## The in-plane stress of Al3GaO6 (R3) as a function of biaxial strain in the (0001) plane: locating the target

This part of the work searches over biaxial strain in the (0001) plane for Al3GaO6 (R3) until its in-plane stress matches -5.9 GPa to within 1.0 GPa, using SevenNet-l3i5 calculations in SevenNet. Runs are only possible at -2.4, -1.2, +1.2 and +2.4 %.

The first run, at +2.4 %, gives 11.3 GPa. So far the result is too high. Since more stretching needs more tensile stress, we moved to -1.2 % next, and that gave -6.4 GPa. We are now within the tolerance of the target, so no further runs are needed. In total the search took two runs. Between the runs, the value would hit exactly -5.9 GPa at roughly -1.10 %, going by interpolation.